Tuning the lattice parameter a of TlSnF3 (cubic perovskite) by pressure

The target is a lattice parameter a of 4.55 Å for TlSnF3 (cubic perovskite), with an accepted deviation of 0.01 Å. The required pressure is found from a series of PBEsol calculations in VASP. No setting other than 0, 1.5, 3 and 4.5 GPa can be used in a run.

The initial setting is 0 GPa, for which the calculation gives 4.63 Å.

So far the result is too high. It is known that pressure usually shortens the lattice parameters. The search is therefore moved to 1.5 GPa, and 4.59 Å is obtained.

A linear estimate places the target at about 3.0 GPa. Since 3 GPa is the nearest setting available, the next run is made there, with a result of 4.54 Å.

This result is accepted as within the tolerance, and the search is concluded.